## On the choice of strain along [11-20] under uniaxial stress for a given band gap of GaP (wurtzite)

At what strain along [11-20] under uniaxial stress does GaP (wurtzite) attain a band gap of 1.11 eV, to within 0.01 eV? Calculations with PW91 in Elk are used to answer this. The calculations were performed on structures that had been relaxed with PBEsol beforehand. Within this study, a crystal can be evaluated at 0, +0.8, +1.6 and +2.4 % only.

The first run, at 0 %, gives 1.37 eV. The first run lay at the limit of the available settings, and its value is too high. Of the settings left, +0.8 % is taken next. The result is 1.28 eV. According to a linear estimate based on the last two runs, the target should be met at about +2.31 %. At +2.4 %, the nearest setting that can be used, the result is 1.12 eV. This agrees with the target of 1.11 eV within the tolerance, and the search ends after three runs.

The complete set of runs, arranged in the order in which they were made, is given in the table below.

```
strain (%)  band gap (eV)
0                    1.37
0.8                  1.28
2.4                  1.12
```